To find a crystal with a longitudinal speed of sound of 9.13 km/s (within 0.20 km/s) among 12 crystals of space group P4/mmm, I ran PBEsol calculations in the unnamed code, one candidate after another.

Here are the mean nearest-neighbour distances of the candidates, as known from previous calculations:

| candidate | mean nearest-neighbour distance (Å) |
|---|---|
| LaSc2S4Br | 2.5572 |
| HfTiC2 | 2.2284 |
| RbKNb2O6 | 2.1680 |
| ZrTi2VN4 | 2.0507 |
| CaZrAl2O6 | 1.9656 |
| Al6Cu3PtRu2 | 2.5699 |
| NbGaCo2 | 2.5021 |
| ZrHfSiC | 2.4960 |
| BaSrAsCl | 3.1554 |
| Ca2Cr2O5 | 2.0360 |
| Zn2AsH | 2.1393 |
| Ti2NbAl5 | 2.7633 |

Among crystals of space group P4/mmm, a larger mean nearest-neighbour distance usually goes with a lower longitudinal speed of sound, at least in earlier results. That steered which candidates I picked. The search began with LaSc2S4Br, giving 4.95 km/s. Being below the target, this pointed towards a smaller mean nearest-neighbour distance, so I took CaZrAl2O6 next, with a mean nearest-neighbour distance of 1.9656 Å, and got 9.06 km/s. So this is the crystal in question, and the search ended after two runs.